The aim is the biaxial strain in the (0001) plane at which AlB2N3 (P6_3mc) has a band gap of 4.367 eV, to within 0.010 eV. Calculations use r2SCAN in Quantum ESPRESSO 7.5. The calculations start from structures already relaxed with LDA. Only the settings -0.5, 0, +0.5 and +1 % are available for calculation, and no values in between can be run.

The first run, at +0.5 %, gives 4.453 eV.
Too high, but the direction is not yet clear from a single run. A second run at +1 % gives 4.536 eV.
Drawing a straight line through the last two results puts the target near -0.02 %. The run at 0 %, the nearest setting, gives 4.365 eV.
Since the result is within the tolerance, the search ends.